Among 10 films that contain tellurium, a crystal with an electron affinity of 4.45 eV (tolerance 0.03 eV) is sought. Candidates are calculated one after the other with r2SCAN using VASP. All crystal structures had first been relaxed with PBEsol before the values were calculated. Values of the band gap are available for all candidates from earlier calculations. They are set out in the following table.

| candidate | crystal structure | film | band gap (eV) |
|---|---|---|---|
| TeS2(10-11) | – | 10 Å, S at the surface | 0.46 |
| MgZnHg3Te5(100) | Imm2 | 6.8 Å | 1.27 |
| Ge3TeSeS(11-20) | P3m1 | 9.9 Å | 0.62 |
| HgCdTe2(11-20) | P3m1 | 9.2 Å | 1.52 |
| GeSnTe2(010) | Cm | 6.4 Å | 0.41 |
| LiBiTeSe(100) | Pmn2_1 | 8.9 Å | 0.97 |
| Pb3TeSeS(110) | I4mm | 9.3 Å | 0.91 |
| Pb3TeSe2(010) | P2_1/m | 8.8 Å | 1.21 |
| Pb4TeSe3(100) | C2/m | 21.4 Å | 0.82 |
| ZrGeTe4(110) | Cmc2_1 | 7.7 Å | 0.74 |

In earlier results for films that contain tellurium, the band gap and the electron affinity mostly change in opposite directions: a larger band gap is accompanied by a smaller electron affinity. The choice of candidates follows this trend.

Starting with HgCdTe2(11-20), the result is 3.90 eV. Since the result is too low, a smaller band gap is required. The candidate LiBiTeSe(100) (0.97 eV) gives 4.17 eV. As the value lies below the target, Pb4TeSe3(100) is selected, having a smaller band gap of 0.82 eV. It gives 4.46 eV. This crystal is accordingly taken as the one that was looked for, and no further crystals are examined.